The search covers 8 crystals of space group P2/m that contain antimony, with a shear modulus of 12.33 GPa, within 1.00 GPa, as the aim. One candidate at a time is calculated with MACE-MPA-0 in MACE.

The table below lists the volume per atom of every candidate, taken from earlier calculations.

```
candidate,volume per atom (Å³)
BaSrSb4O12,15.7
MnCoSb4,21.2
ZnNi2PdSb4,19.7
SrTaZn4Sb4,23.0
CaTiCd4Sb4,27.1
Fe3WSb4,18.7
Y2Sc2AlInSb6,27.5
Y4SbClO4,18.7
```

The choice is guided by earlier results for crystals of space group P2/m that contain antimony, in which the shear modulus is mostly lower where the volume per atom is larger.

1. The search starts with SrTaZn4Sb4, which gives 18.35 GPa.
2. Since the result is too high, CaTiCd4Sb4 is taken next, with its larger volume per atom of 27.1 Å³. It gives 12.04 GPa.

With this value inside the tolerance, the search is complete after two runs.